## Matching a target elastic constant C44 within crystals of space group Fd-3m

Which of 9 crystals of space group Fd-3m has an elastic constant C44 of 62 GPa, within 2 GPa? I calculate the elastic constant C44 one candidate at a time with PBEsol in the unnamed plane-wave code. Earlier calculations supply the following mean nearest-neighbour distances for the candidates.

| candidate | mean nearest-neighbour distance (Å) |
|---|---|
| Lu2Hf2O7 | 2.106 |
| Sn2Sb2O7 | 2.120 |
| Lu2Ti2O7 | 2.002 |
| Si2Sb2O7 | 1.910 |
| Lu2Zr2O7 | 2.116 |
| Sr2NF | 2.598 |
| LiAl | 2.736 |
| In3Te4 | 2.884 |
| Ni3O4 | 1.890 |

For crystals of space group Fd-3m, earlier results show mean nearest-neighbour distance and elastic constant C44 mostly moving in opposite directions: a larger mean nearest-neighbour distance usually means a lower elastic constant C44. I pick candidates accordingly. First, Lu2Hf2O7: 89 GPa. Too high. I pick Sr2NF, with a larger mean nearest-neighbour distance of 2.598 Å, and get 40 GPa. The result is below the target. Next is Sn2Sb2O7, whose mean nearest-neighbour distance is smaller at 2.120 Å. It gives 70 GPa. The search closes without a hit. Aiming at 62 GPa, I expected the wanted mean nearest-neighbour distance to fall between 2.120 Å and 2.598 Å, following the results so far and the search rule. No candidate left untried falls in that range. My closest result was 70 GPa, for Sn2Sb2O7.